Formation energy across crystals that contain zirconium: looking for a match

Target: a formation energy of −2.687 eV/atom, within 0.090 eV/atom, among 10 crystals that contain zirconium. Calculations are SCAN in VASP, one candidate per run.

The mean nearest-neighbour distance for every candidate is known from previous runs. Here they are:

```
candidate          mean nearest-neighbour distance (Å)
MgZrO3 (P4mm)                                    2.007
ZrTaNbSi6 (P2)                                   2.582
ZrSiGeO6 (P2)                                    1.695
ZrB2 (P6/mmm)                                    2.065
ZrHfPb2O6 (Fm-3m)                                2.224
ZrWGe (P3m1)                                     2.608
ZrHfAl4 (F-43m)                                  2.783
Zr2TiTaN2 (Amm2)                                 2.149
Zr2GaSb3 (P-4m2)                                 2.903
ZrN (rock salt)                                  2.292
```

From what I have seen before for crystals that contain zirconium, the mean nearest-neighbour distance and the formation energy tend to rise together. I pick candidates on that basis. Candidate 1 is ZrN. Result: −2.004 eV/atom. To bring the value down I chose ZrB2, whose mean nearest-neighbour distance of 2.065 Å is smaller. Its result is −1.049 eV/atom. ZrB2 went the wrong way, contrary to the rule of thumb. Clearly the mean nearest-neighbour distance is not the only factor. To bring the value down I chose ZrSiGeO6, whose mean nearest-neighbour distance of 1.695 Å is smaller. Its result is −2.735 eV/atom. Good enough: this crystal meets the target, and it took three runs.